Here the question is at what biaxial strain in the (001) plane the maximum atomic spin moment of Cr2FeSe2S2 (C2/m) comes to 3.107 μB within 0.007 μB, and it is answered by PBE calculations run in VASP 6.6.1. Runs are restricted to -1.6, -0.8, 0, +0.8 and +1.6 %.

Starting at 0 %, the calculation yields 3.048 μB. This is below the target, and since a single run does not show which direction to take, a second run follows at -0.8 %, giving 3.013 μB. The linear estimate based on the last two runs is about +1.35 %. Running at the nearest available setting, +1.6 %, yields 3.102 μB. This lies within the tolerance, so the search ends here.